### Finding the strain along [0001] under uniaxial stress that gives Cd2SeS (P3m1) a desired minimum direct gap

For Cd2SeS (P3m1), we searched for the strain along [0001] under uniaxial stress that brings the minimum direct gap to 0.69 eV, allowing a deviation of 0.01 eV, using PBE as implemented in GPAW 26.7.0. Runs are available at -1.5, -0.75, 0, +0.75 and +1.5 % and at no other settings.

The first run, at 0 %, gives 0.66 eV.
This is too low. We needed a second point to see which direction helps and chose −1.5 %, which gives 0.71 eV.
Following a straight line through the two most recent runs, we expect the target around −0.90 %. At −0.75 %, the nearest available setting, we obtain 0.69 eV.
The result falls within the tolerance, so this setting is the one we keep.